The task is to find the share of S replaced by Se that brings the lattice parameter a of SnS2 (Fd-3m) to 10.421 Å within 0.020 Å. I use HSE06 in the unnamed code for each run. I can only carry out calculations at 0, 25, 62.5, 87.5 and 100 % and at no other setting.

Starting at 87.5 %, I get 10.860 Å. Too high. I need a second run to see which way to move, and at 100 % I obtain 10.921 Å. Since the last step went the wrong way, I reverse and calculate at 62.5 %. The result is 10.739 Å. The result improved but is not there yet, so I continue in the same direction to 0 %, finding 10.424 Å. This is within the tolerance, so the search ends here after four runs.

The table below lists every run I made, in the order I made them.

| share replaced (%) | a (Å) |
|---|---|
| 87.5 | 10.860 |
| 100 | 10.921 |
| 62.5 | 10.739 |
| 0 | 10.424 |